At which biaxial strain in its plane does the minimum direct gap of BiSbIBr5 (single layer) come to 2.59 eV, give or take 0.01 eV? We answer this with PBE runs in Quantum ESPRESSO 7.5. The available settings are limited to 0, +0.75, +1.5 and +2.25 %, and the answer must be sought among these.

The first run, at +0.75 %, gives 2.57 eV.
Too low so far. To see which direction helps, a second run at +2.25 %: 2.51 eV.
Going by a linear estimate, about +0.25 %. The nearest setting is 0 %, giving 2.59 eV.
That matches 2.59 eV within the tolerance. Search finished.